For ZrB2 (P6/mmm), the share of Zr replaced by Sc giving a density of states near the Fermi level of 0.189 states/eV per atom (within 0.010 states/eV per atom) is determined by a series of PBEsol runs in Quantum ESPRESSO 7.5. No settings other than 0, 33.3, 66.7 and 100 % were considered in the runs.

Starting at 100 %, a value of 0.289 states/eV per atom is obtained. Since the value at the extreme setting was already too high, the search is limited to the settings on one side. 66.7 % is tried next and gives 0.254 states/eV per atom. A straight line through the last two runs reaches the target at about 5 %. The nearest available setting, 0 %, gives 0.093 states/eV per atom. Linear estimation from the last two results gives about 40 %. At 33.3 %, the nearest setting available, 0.182 states/eV per atom is obtained. This is within the tolerance, and the search is ended.